Matching a required maximum zone-centre phonon frequency without LO shift among crystals that contain rubidium

Here the task is to find, among 16 crystals that contain rubidium, a crystal with a maximum zone-centre phonon frequency without LO shift of 383.9 cm⁻¹, within 20.0 cm⁻¹. The maximum zone-centre phonon frequency without LO shift is calculated in CP2K with PBE, candidate by candidate. The mean nearest-neighbour distance of every candidate is known from previous calculations and is collected in the following table.

```
candidate,mean nearest-neighbour distance (Å)
RbCaScN2 (P-4m2),2.4879
Rb2MoCl6 (Fm-3m),2.6706
Rb2PtGe2 (P-3m1),2.8019
RbYTeO (Pmm2),2.5734
RbZn2AsS (I-4m2),2.5217
RbTaO3 (Amm2),2.0994
RbPbI3 (cubic perovskite),3.4751
RbNbN2 (R-3m),2.3403
RbCaInP2 (P-4m2),2.9076
Rb2PtSi2 (P-3m1),2.7320
RbCd2AsS (I-4m2),2.7085
RbCl (rock salt),3.3567
Rb2WCl6 (Fm-3m),2.6577
RbLaCl4 (R-3m),2.9557
RbScZnN2 (P-4m2),2.3177
RbAu3O2 (P-3m1),2.3458
```

Among crystals that contain rubidium, a larger mean nearest-neighbour distance has mostly gone together with a lower maximum zone-centre phonon frequency without LO shift in earlier results, and the choice of candidates follows this trend. The calculation for the first candidate, RbCaInP2, yields 305.0 cm⁻¹. The value falls short of the target, so the search moves to a smaller mean nearest-neighbour distance, taking Rb2PtSi2 (2.7320 Å). Its result is 654.7 cm⁻¹. A linear estimate from the last two results places the target near a mean nearest-neighbour distance of 2.8680 Å. The closest remaining candidate is Rb2PtGe2, at 2.8019 Å, which yields 373.8 cm⁻¹. This crystal is therefore the one sought, and the search ends.